# Tuning the minimum direct gap of Al2GaAs2P (P3m1) by pressure

For Al2GaAs2P (P3m1), the pressure is sought at which the minimum direct gap equals 1.644 eV within a tolerance of 0.020 eV. The minimum direct gap is calculated with PBEsol using Quantum ESPRESSO 7.5. Calculations are available only at 0, 1.5, 3, 4.5 and 6 GPa.

At 3 GPa, the starting point, the calculation gives 1.554 eV. The value lies below the target, but with only one point the direction in which to proceed is undetermined. A run at 6 GPa gives 1.715 eV. A linear estimate from the last two runs places the target at about 4.7 GPa. The run is made at 4.5 GPa, the nearest available setting, and gives 1.638 eV. This satisfies the tolerance. The search therefore ends, having required three runs in total.